Our question is at what strain along [11-20] under uniaxial stress the band gap of Ga4TeSe3 (P3m1) reaches 0.63 eV, allowing a tolerance of 0.01 eV. To answer it, we run calculations with GLLB-SC in GPAW. It is important to know that the atomic positions and cell shapes came from an earlier relaxation with rVV10. Only 0, +0.75, +1.5 and +2.25 % are available as settings for the runs, and any answer must be chosen from among them.

The first run is made at 0 % and gives a value of 0.78 eV. Since the first run sat at the edge of the available settings and its value was too high, all remaining candidates lie on one side. Of these, +1.5 % comes next, and it gives 0.63 eV. The result lies within the tolerance, which means the search is finished. Reaching 0.63 eV took two runs.